Finding a given mean nearest-neighbour distance among crystals that contain nitrogen

The mean nearest-neighbour distance of 9 crystals that contain nitrogen is calculated one by one with LDA (CP2K) until one reaches 1.7784 Å within 0.0200 Å.

Mean atomic mass of each candidate, already known:

| candidate | structure | mean atomic mass (u) |
|---|---|---|
| VN | NiAs type | 32.5 |
| GaN | P-6m2 | 41.9 |
| Si5SnN8 | Pm | 26.5 |
| GaB5P2N4 | P3m1 | 20.1 |
| ScAlN2 | Cmmm | 25.0 |
| In3P2N | I-4m2 | 70.1 |
| Al2InB3N6 | P31m | 23.8 |
| Al3GaInBN6 | Cm | 30.0 |
| AlB3N4 | Amm2 | 14.4 |

Among crystals that contain nitrogen, those with a higher mean atomic mass have mostly had a larger mean nearest-neighbour distance in earlier results, so the search uses mean atomic mass as a guide.

First candidate: GaB5P2N4. Mean nearest-neighbour distance: 1.6612 Å. To bring the result up, Si5SnN8 is calculated next, with a higher mean atomic mass of 26.5 u. It gives 1.7399 Å. Linear estimate: mean atomic mass about 29.6 u. Closest remaining candidate Al3GaInBN6 (30.0 u): 1.7906 Å. This crystal fits. No further candidates checked.